### Finding a set minimum direct gap among crystals of three elements

Task: among 11 crystals of three elements, find one with a minimum direct gap of 1.58 eV, within 0.20 eV. Method: SCAN. Program: GPAW 26.7.0. One candidate per run. The structures used here come from a relaxation with PBE. That step came first. The mean atomic mass is already known for each candidate:

| candidate | mean atomic mass (u) |
|---|---|
| LiInTe2 (I-42d) | 94 |
| HfSiO4 (F-43m) | 45 |
| Si2GeO6 (C2) | 25 |
| SiGeO4 (P6_3mc) | 27 |
| Al2GaN3 (Cmcm) | 28 |
| Cd2TeSe (P3m1) | 108 |
| Al5GaN6 (P31m) | 24 |
| CsPbBr3 (cubic perovskite) | 116 |
| YSc2N3 (Immm) | 37 |
| CdSO4 (Pmn2_1) | 35 |
| LaTaO4 (P-4m2) | 64 |

Guide for the search: in earlier results for crystals of three elements, the minimum direct gap is mostly smaller where the mean atomic mass is higher. Run 1 is for SiGeO4. It gives 4.75 eV. This is too high. The next choice is LiInTe2, whose mean atomic mass is higher, at 94 u. It gives 1.69 eV. It matches 1.58 eV within the tolerance. The search ends with this crystal.